## Using the pressure to bring the minimum direct gap of CsAu (CsCl type) to a chosen value

We used Elk with PBE to work out which pressure gave CsAu (CsCl type) a minimum direct gap of 0.732 eV, allowing 0.030 eV either way. Before any of this, the crystal structures had been relaxed with PBEsol. Only the settings 0, 1.5, 3 and 4.5 GPa are admissible for the calculations.

The first run, at 3 GPa, gave 0.913 eV. The value so far was too high. One point could not tell us the direction, so a second run at 4.5 GPa was needed, and it gave 0.746 eV. That fell inside the tolerance, and we were done after two runs.